**Selecting from crystals of space group P2_1 by density**

This workflow searches 10 crystals of space group P2_1 for one whose density equals 6.619 g/cm³ to within 0.200 g/cm³, calculating candidates one after another with SevenNet-l3i5 in SevenNet.

The mean atomic mass of every candidate is already known and is listed in the table below.

```
candidate  mean atomic mass (u)
YScAlN3                    33.8
FeCoSn2                    88.0
Ge5Pb                      95.1
ScNbO4                     33.6
PdRuSiGe                   77.1
Fe2BSb                     61.1
SiGeN2O                    28.9
Si3Ge3Sn2                  67.4
FeCoGe2                    65.0
FeCoSi2                    42.7
```

Since, among crystals of space group P2_1, the density has mostly been higher where the mean atomic mass is higher, the workflow takes this into account when choosing the next candidate.

For Si3Ge3Sn2, the first crystal calculated, the density is 4.450 g/cm³. The result falls short of the target, so the search moves to Ge5Pb, whose mean atomic mass of 95.1 u is higher. It gives 6.561 g/cm³. The result matches the target of 6.619 g/cm³ within the tolerance, so the search stops with this crystal.